# The surface energy of NbNiSi (half-Heusler) and the thickness of a film with (110) faces needed to reach a given value

For NbNiSi (half-Heusler), we look for the thickness of a film with (110) faces that brings the surface energy to 2.24 J/m², allowing a deviation of 0.01 J/m², and we do so by running PBEsol calculations in VASP 6.6.1. Here the choice is limited: a run can be performed at 4, 6, 7.9 and 9.9 Å, and at no other setting.

The search opens with a run at 6 Å, which gives 2.13 J/m². This is too low, and a single run does not tell us which way to move, so we make a second run at 7.9 Å. It gives 2.05 J/m². Since the last step took us away from the target, we try 4 Å, on the opposite side, where the calculation gives 2.24 J/m². That falls within the tolerance, so no further runs are needed, and the search is complete after three runs.

The following table brings together the runs from the preceding discussion, arranged in the order in which they were done.

\begin{tabular}{lr}
\hline
thickness (Å) & surface energy (J/m²) \\
\hline
6 & 2.13 \\
7.9 & 2.05 \\
4 & 2.24 \\
\hline
\end{tabular}